The share of Mg replaced by Ca at which the band gap of MgTe2 (Pa-3) reaches 1.994 eV, within 0.030 eV, was determined by calculations with r2SCAN in VASP. No runs can be made at settings other than 0, 25, 50, 75 and 100 %.

At 0 %, the first run gave 1.384 eV. Since the first run already used an extreme setting and its value came out too low, the search could only continue in one direction. The next run was made at 25 %, which gave 1.577 eV. The last two runs, joined by a straight line, reach the target at about 79 %. The run at 75 %, the nearest available setting, gave 1.986 eV. This agrees with the target of 1.994 eV within the tolerance. In total, three runs were made.